Biaxial strain in the (110) plane and the mean nearest-neighbour distance of Ge3Sn (P-4m2)

Target: a mean nearest-neighbour distance of 2.525 Å ± 0.001 Å for Ge3Sn (P-4m2). Setting varied: biaxial strain in the (110) plane. Method: PBEsol in VASP. Runs are available only at -1, 0, +1 and +2 %.

Run 1 at +1 %: 2.535 Å. The result so far is too high. Since stretching a crystal usually moves its atoms apart, the next run uses −1 %, which gives 2.515 Å. A linear estimate from the last two runs puts the target near 0.0 %. The closest setting available is 0 %, and it yields 2.525 Å. This meets the target of 2.525 Å within the allowed deviation. No further runs are needed.